# Finding the pressure that gives Ba2TiSnO6 (Fm-3m) a chosen band gap

This section searches for the pressure that gives Ba2TiSnO6 (Fm-3m) a band gap of 3.257 eV, within 0.009 eV, using LDA in GPAW. In this workflow the setting can take the values 0, 3, 6 and 9 GPa and nothing in between.

At 0 GPa, the first calculation gives 3.126 eV.

Since the first run already sat at one end of the range and fell short, the search can only continue in one direction. The next run uses 3 GPa and returns 3.192 eV.

Fitting a straight line to the last two runs places the target at about 6.0 GPa. We take 6 GPa, the nearest available setting, which yields 3.255 eV.

This meets the target within the tolerance, and the search is complete after three runs.